### Searching among crystals that contain manganese for a target mean nearest-neighbour distance

Among 13 crystals that contain manganese, the aim is to find one with a mean nearest-neighbour distance of 2.26 Å, within 0.02 Å, calculating one candidate at a time with PBEsol in SIESTA 5.4.2. The following table gives the known mean atomic mass of every candidate.

```
candidate         structure  mean atomic mass (u)
MnRhBiAs               P3m1                   110
MnZnCdS3               Imm2                    55
MnCoO2                P-3m1                    36
VMnZn                  Ama2                    57
MnZn5O6                P3m1                    40
MnNiP                 P-62m                    48
MgMnO3               I4/mcm                    25
MnFeTe2               P-3m1                    91
MnInF4                P-43m                    41
MnNi3            Cu3Au type                    58
KMnF3      cubic perovskite                    30
Mn3Ge            Cu3Au type                    59
MnFe2Co                Cmmm                    56
```

Within crystals that contain manganese, earlier results show that the mean nearest-neighbour distance is mostly larger where the mean atomic mass is higher. This tendency guides the selection.

The first candidate is MnFeTe2, with a mean nearest-neighbour distance of 2.63 Å. The result is too high, so the next candidate should have a lower mean atomic mass: MnFe2Co, at 56 u, which gives 2.41 Å. According to a linear estimate from the last two results, the target lies at a mean atomic mass of about 32 u. Among those left, KMnF3 is nearest (30 u) and gives 2.25 Å. With this result inside the tolerance, the search among crystals ends after three runs.